We want to find which of 9 crystals of 5 elements has a density of 4.138 g/cm³, within 0.100 g/cm³. We calculate the density for one candidate at a time with PBE+D3(BJ) in Quantum ESPRESSO 7.5. For every candidate, the mean atomic mass is already known. The table shows these values.

```
candidate               mean atomic mass (u)
Bi2Sb6Te10SeS (Pm)                    126.78
AlGa2B3P3N3 (P-62m)                    27.82
AlGaB2As2N2 (Pmm2)                     37.02
Al4B4AsP3N4 (P-6m2)                    23.44
Al3B3Sb2PN3 (P-62m)                    35.82
Sr2CaCu2Bi2O8 (I4/mmm)                 59.22
Sb4TeSeS2I4 (Pm)                      105.44
AlGa2B3As3N3 (P-62m)                   38.80
Al3B3SbP2N3 (P-62m)                    28.26
```

For crystals of 5 elements, earlier results link a higher mean atomic mass to a higher density in most cases, and this guides the choice.

The first candidate is Sr2CaCu2Bi2O8, and its density is 6.879 g/cm³.

Because the result is too high, we move to a lower mean atomic mass and choose AlGa2B3P3N3 (27.82 u). Its result is 3.171 g/cm³.

A linear estimate from the last two results points to a mean atomic mass of about 36.01 u. Al3B3Sb2PN3 comes closest among those left, with 35.82 u, and gives 3.880 g/cm³.

A straight line through the last two results places the target at a mean atomic mass of about 38.73 u. Of the remaining candidates, AlGa2B3As3N3 comes closest (38.80 u), and it gives 4.125 g/cm³.

The result falls within the tolerance, so this is the crystal the search is after.